I look for the share of Zn replaced by Cd at which the mean nearest-neighbour distance of ZnTe (zinc blende) comes to 2.6824 Å, within 0.0100 Å, using PET-MAD-S 1.6 in UPET 0.3.1. The available settings are 0, 25, 50, 75 and 100 %, and I have no runs between them.

The run at 50 % comes first and gives 2.7045 Å. The result lies above the target, but the direction is not yet clear from one run, so I try 0 %. That gives 2.6460 Å. A linear estimate from the last two runs puts the target near 31 %, so I run at 25 %, the closest available setting. It gives 2.6781 Å. That is close enough to the target of 2.6824 Å, and the search ends here.